Selecting from crystals of space group I4mm by band gap

Which of 16 crystals of space group I4mm has a band gap of 1.72 eV, within 0.08 eV? We calculate the band gap one candidate at a time with LDA in CP2K 2026.2. Each candidate's mean nearest-neighbour distance, taken from earlier calculations, is listed in the table.

```
candidate	mean nearest-neighbour distance (Å)
HgSnPb3S5	2.7499
SnP	2.5696
ZrTiPb2O6	2.0285
MgSn2PbO4	2.0778
YScAlN3	2.0435
MgSnO2	2.0514
ZrTiGe2O6	1.9362
Mg4SnTe2S3	2.6244
TiSnPb2O6	2.0425
CdSnO2	2.1458
CuSnO2	2.0275
YScInN3	2.2377
InCuBi	2.8352
YAlInN3	2.0751
LaGa3Cu	2.5416
CaFe2AsP	2.3496
```

Guided by earlier results, in which crystals of space group I4mm with a larger mean nearest-neighbour distance mostly show a smaller band gap, the search proceeds accordingly.

The calculation begins with MgSn2PbO4 and yields 1.58 eV.

This is too low, so a crystal with a smaller mean nearest-neighbour distance follows: ZrTiPb2O6 (2.0285 Å), giving 2.06 eV.

The result exceeds the target. Next is YAlInN3, with a larger mean nearest-neighbour distance of 2.0751 Å, which yields 0.89 eV.

Too low. A smaller mean nearest-neighbour distance is needed, so TiSnPb2O6 (mean nearest-neighbour distance 2.0425 Å) is calculated, giving 2.33 eV.

The value is too high. MgSnO2, with a larger mean nearest-neighbour distance (2.0514 Å), gives 1.76 eV.

This crystal meets the target of 1.72 eV, ending the search after five runs.